Strain along [110] under uniaxial stress needed for a given uniaxial stress in InSb (zinc blende)

For InSb (zinc blende), the strain along [110] under uniaxial stress is sought at which the uniaxial stress comes to 0.5 GPa (within 0.1 GPa). The runs use PBE+D3 in CP2K. The accessible settings are limited to -2, -1, +1 and +2 %.

A first run at -1 % yields -0.5 GPa. +2 % is chosen next, because the value is too low and more stretching needs more tensile stress. It gives 1.0 GPa. Drawing a straight line through the last two results puts the target near +1.0 %. The run at +1 %, the nearest setting, gives 0.5 GPa. The target 0.5 GPa is met within the tolerance, and the search ends.